**A search over pressure for a chosen basal-plane Drude plasma energy of Os (hcp)**

This search concerned the pressure needed for Os (hcp) to reach a basal-plane Drude plasma energy of 7.91 eV, within 0.01 eV. The basal-plane Drude plasma energy was calculated with PBE, using VASP. Runs were possible at 0, 2, 4 and 6 GPa and at no intermediate or further settings.

The first value obtained, at 0 GPa, was 7.87 eV. Since the first run was at the limit of the range and gave too low a value, every remaining candidate lay on one side of it. The following run used 2 GPa and returned 7.91 eV. This was within the tolerance, and the search ended there.